Problem: which of 12 films with (110) faces that contain oxygen has an electron affinity of 5.74 eV, within 0.10 eV? We calculate the electron affinity one candidate at a time, with PBE in Quantum ESPRESSO. The table lists the mean nearest-neighbour distance of each candidate. These values come from earlier calculations.

```
candidate,crystal structure,film,mean nearest-neighbour distance (Å)
MgO(110),rock salt,12.0 Å,2.0669
ZrO2(110),I4_1/amd,7.1 Å,2.0064
ZnBeO2(110),I-42d,9.1 Å,1.7004
TiSiO4(110),I4_1md,8.8 Å,1.7638
CdO(110),zinc blende,14.6 Å,2.1908
Ba2YNbO6(110),Fm-3m,6.0 Å,2.1236
SnSiO4(110),C222_1,15.8 Å,1.6963
V2Cd2O7(110),C2/m,16.6 Å,1.8167
V2Mn2O7(110),C2/m,15.3 Å,1.7952
Cs2HgO2(110),I4/mmm,12.8 Å,2.3424
Mg3Zn2O5(110),I4/mmm,4.3 Å,2.1238
NbBO4(110),I4_1/amd,4.4 Å,1.5855
```

We can use a trend found in earlier results for films with (110) faces that contain oxygen. In these crystals, the electron affinity is mostly smaller where the mean nearest-neighbour distance is larger. That guides our choice.

We start with V2Mn2O7(110). The calculation gives 4.92 eV.

Too low. Next comes SnSiO4(110), with a smaller mean nearest-neighbour distance of 1.6963 Å. It yields 5.70 eV.

This lies within the tolerance. The search therefore stops at this crystal.